The goal is a minimum direct gap of 4.729 eV, to within 0.100 eV, among 8 crystals that contain lanthanum. Candidates are calculated one after another with r2SCANh in VASP. Before the property calculations, each structure was relaxed with PBE.

For all candidates, the mean atomic mass is known in advance:

```
candidate         mean atomic mass (u)
La2LuYO6 (Pm)                       64
NaLaBiI (P4/mmm)                   124
LaYAl2O6 (P-3m1)                    38
LaCuSeO (P4/nmm)                    74
La2TiPbO6 (R-3)                     63
La2LuAlO6 (Pm)                      58
La2HfPbO6 (R-3)                     76
La2LuScO6 (Pm)                      59
```

Guide for the choice: in earlier results for crystals that contain lanthanum, the minimum direct gap was mostly smaller where the mean atomic mass was higher.

We start with LaYAl2O6 and obtain 5.093 eV. Since that is too high, La2LuAlO6, with a higher mean atomic mass of 58 u, is next. Result: 4.766 eV. That is the crystal sought. Search complete after two runs.